ScGa2InO6 (R3): adjusting the biaxial strain in the (0001) plane to match a given electronic permittivity

We want the biaxial strain in the (0001) plane that brings the electronic permittivity of ScGa2InO6 (R3) to 4.76, with a tolerance of 0.01. To find it, we run calculations with PBE in VASP at several settings. Keep in mind that results can be obtained for 0, +0.8, +1.6 and +2.4 % only, so those are the settings we can check.

At 0 %, the first calculation gives 4.71. We began at one end of the range and got a value below the target. The search can only continue in one direction now. Trying +0.8 % gives 4.76. We are within the tolerance now, and the search stops.